### Which strain along [100] under uniaxial stress gives Ga4InP5 (Imm2) the wanted minimum direct gap

The target is a minimum direct gap of 2.55 eV for Ga4InP5 (Imm2), with a tolerance of 0.02 eV. The setting varied is strain along [100] under uniaxial stress. Each run is a PBE0@PBE calculation in GPAW. Before these calculations, each structure had been relaxed with PBE. Calculations can be run at 0, +1.5, +3 and +4.5 % and at no other settings.

Starting at 0 % gives a value of 2.64 eV. The first run sat at the edge of the available settings. It came out too high. Settings on only one side are left to try. The run with +1.5 % gives 2.56 eV. The result meets the target within the tolerance. No further runs are needed.